# Finding a crystal with a chosen minimum direct gap among crystals that contain silicon

The aim is to find which of 12 crystals that contain silicon has a minimum direct gap of 5.93 eV to within 0.20 eV. Candidates are taken one at a time and calculated with LDA in SIESTA 5.4.2. Structural relaxation was done beforehand with r2SCAN. For every candidate we already know the mean atomic mass, as listed below.

<table>
<tr><th>candidate</th><th>structure</th><th>mean atomic mass (u)</th></tr>
<tr><td>Si11Ge</td><td>Pmm2</td><td>32</td></tr>
<tr><td>Si3Ge3N8</td><td>P-6</td><td>30</td></tr>
<tr><td>SiO2</td><td>rutile</td><td>20</td></tr>
<tr><td>CaLi2SiO4</td><td>I-42m</td><td>18</td></tr>
<tr><td>TiSi3C4</td><td>Amm2</td><td>23</td></tr>
<tr><td>Si7Ge</td><td>Cm</td><td>34</td></tr>
<tr><td>SiO2</td><td>Pa-3</td><td>20</td></tr>
<tr><td>Al2Ga2SiO8</td><td>Cm</td><td>27</td></tr>
<tr><td>Li2SiO3</td><td>Cmc2_1</td><td>15</td></tr>
<tr><td>HfSiC2</td><td>P6_3mc</td><td>58</td></tr>
<tr><td>SiC</td><td>P6_3mc</td><td>20</td></tr>
<tr><td>MgSiGeSnN4</td><td>Cm</td><td>37</td></tr>
</table>

In crystals that contain silicon, as earlier results show, the minimum direct gap mostly decreases as the mean atomic mass becomes higher. This served as our guide in the search.

Our first candidate, MgSiGeSnN4, gives a minimum direct gap of 1.55 eV. To bring the value up, we take CaLi2SiO4, which has a lower mean atomic mass (18 u). This gives 5.91 eV. This crystal therefore meets the requirement, which completes the search after two runs.